The question for this part of the work was at what pressure the band gap of BaTiO3 (cubic perovskite) comes to 3.26 eV, within 0.01 eV. We answered it with G0W0@PBEsol calculations in VASP. Before these calculations, the crystal structures had been relaxed with r2SCAN. The calculations could only be carried out at 0, 4, 8, 12 and 16 GPa, so the answer has to be read from these settings.

The first run, at 16 GPa, gave 3.36 eV.

Since the first result was too high and had come from a setting at the edge of the range, every remaining candidate lay on a single side of it. The search moved to 12 GPa, and this run gave 3.34 eV.

Drawing a straight line through the two most recent results puts the target near -4.0 GPa. We therefore chose 0 GPa, which is as close as the settings allow, and found 3.14 eV.

The last two runs, joined by a straight line, point to about 7.2 GPa. At 8 GPa, the nearest setting we could use, the calculation gave 3.26 eV.

That is close enough to the target of 3.26 eV, and no further runs were needed.

All of the runs described above appear in the next table, listed in the sequence in which they were made.

| pressure (GPa) | band gap (eV) |
|---|---|
| 16 | 3.36 |
| 12 | 3.34 |
| 0 | 3.14 |
| 8 | 3.26 |